## Which of the sheets that contain oxygen has the wanted electron affinity

We seek, among 12 sheets that contain oxygen, a crystal with an electron affinity of 1.932 eV. A deviation of 0.200 eV is accepted. Each candidate is calculated separately with PBE+D3(BJ), using GPAW. Each candidate's band gap is available from earlier calculations. These values appear in the table that follows.

```json
[
  {"candidate": "MgH2O2", "form": "3 layers", "band gap (eV)": 3.431},
  {"candidate": "V2MoSiO10", "form": "single layer", "band gap (eV)": 1.922},
  {"candidate": "NiO2", "form": "single layer", "band gap (eV)": 1.313},
  {"candidate": "Ta2Mo2O11", "form": "single layer", "band gap (eV)": 2.717},
  {"candidate": "Hg6Si2O7", "form": "single layer", "band gap (eV)": 2.246},
  {"candidate": "K2Pb3C3O9F2", "form": "2 layers", "band gap (eV)": 3.113},
  {"candidate": "NiPtO4", "form": "single layer", "band gap (eV)": 0.617},
  {"candidate": "ZnSn2O3", "form": "single layer", "band gap (eV)": 2.295},
  {"candidate": "CuH2SO5", "form": "single layer", "band gap (eV)": 0.614},
  {"candidate": "CaCdH4O4", "form": "2 layers", "band gap (eV)": 2.775},
  {"candidate": "SnO", "form": "5 layers", "band gap (eV)": 0.158},
  {"candidate": "NbI2O", "form": "single layer", "band gap (eV)": 0.802}
]
```

Among sheets that contain oxygen, a larger band gap mostly goes with a smaller electron affinity. We use this to guide the search.

The search starts with ZnSn2O3, which gives 2.923 eV. The result lies above the target. We therefore turn to a crystal with a larger band gap: CaCdH4O4, at 2.775 eV. Its value is 1.798 eV. With this result the target is met. The search ends here.